At which biaxial strain in the (0001) plane does the band gap of Ge3N4 (P6_3/m) reach 1.738 eV, within 0.040 eV? I answered this with PBEsol calculations in GPAW. The only settings available for runs are -1.5, -0.75, 0, +0.75 and +1.5 %.

I began with 0 % and got 1.982 eV. Since the result is too high and I could not yet tell which way to move, I tried +0.75 %: 1.817 eV. I kept going the same way, to +1.5 %, and got 1.639 eV. I stopped here without a setting that works. The neighbours +0.75 % and +1.5 % give results on either side of 1.738 eV, and neither falls within the tolerance. +0.75 % comes closest with 1.817 eV. Interpolating linearly between them gives about +1.08 %.